We look for a crystal with an effective hole mass of 1.86 mₑ, allowing 0.03 mₑ. There are 8 candidates, all crystals of three elements. The calculations use PBEsol+D3 in GPAW, one candidate at a time. The structures come from an earlier relaxation with PBE. The table below gives the minimum direct gap for each candidate. The values come from earlier calculations.

| candidate | minimum direct gap (eV) |
|---|---|
| AlIn2P3 (I-4m2) | 1.060 |
| GaAlN2 (P3m1) | 2.633 |
| Zn2CdTe3 (P3m1) | 0.626 |
| Si2P2O (Cmc2_1) | 1.733 |
| Zn4TeSe3 (P-43m) | 0.875 |
| GaAlAs2 (P-4m2) | 0.814 |
| LiBeAs (P6_3/mmc) | 2.330 |
| SiP2O7 (P6_3/m) | 5.829 |

Earlier results for crystals of three elements help here. In these, the effective hole mass is mostly larger when the minimum direct gap is larger.

LiBeAs is calculated first. Its effective hole mass is 0.35 mₑ.

The result is below the target. We pick a crystal with a larger minimum direct gap. This is SiP2O7, at 5.829 eV. It gives 1.85 mₑ.

So this is the crystal we wanted. It meets 1.86 mₑ.